# Pressure and the lattice parameter b of HfNb2N3 (P2/m)

We seek the pressure at which HfNb2N3 (P2/m) has a lattice parameter b of 3.1015 Å, within 0.0020 Å. The answer comes from WC calculations in SIESTA. Only the settings 0, 5, 10 and 15 GPa are available for runs.

We start at 0 GPa. The result is 3.1333 Å.

A value that is too high calls for a change of setting. Since pressure usually shortens the lattice parameters, the change went toward 10 GPa. This gave 3.1028 Å.

The result lies within the tolerance. No further runs are needed.